Which of 12 crystals of two elements has a minimum direct gap of 1.696 eV, within 0.200 eV? The minimum direct gap is calculated with AM05 in VASP, one candidate at a time. Before these calculations, the structures were relaxed with a different method, PBE.

For each candidate, the mean atomic mass is known in advance. It is listed here.

| candidate | mean atomic mass (u) |
|---|---|
| SiGe (P3m1) | 50.4 |
| ZrO2 (P4_2/nmc) | 41.1 |
| ZrO2 (P2_1/c) | 41.1 |
| SiGe4 (C2/m) | 63.7 |
| SiGe (Pnma) | 50.4 |
| CaH2 (Pnma) | 14.0 |
| Si2Ge (C2/m) | 42.9 |
| ZrO2 (I4_1/amd) | 41.1 |
| WO3 (P6/mmm) | 58.0 |
| RuSi (P2_13) | 64.6 |
| SnF2 (P4_12_12) | 52.2 |
| AlN (wurtzite) | 20.5 |

We can be guided by a trend seen before in crystals of two elements: those with a higher mean atomic mass mostly have a smaller minimum direct gap.

1. Our first choice is SnF2, which gives 3.843 eV.
2. Too high. We therefore choose RuSi, whose mean atomic mass is higher (64.6 u), and find 0.311 eV.
3. From a straight line through the last two results we estimate a mean atomic mass of 59.7 u. The nearest candidate left is WO3, with 58.0 u, giving 1.310 eV.

After three runs, the search ends without finding the crystal. The rule we followed and the values already computed point to a mean atomic mass somewhere between 52.2 u and 58.0 u. None of the remaining candidates lies in that window. Of all the results, that of WO3 came closest, at 1.310 eV.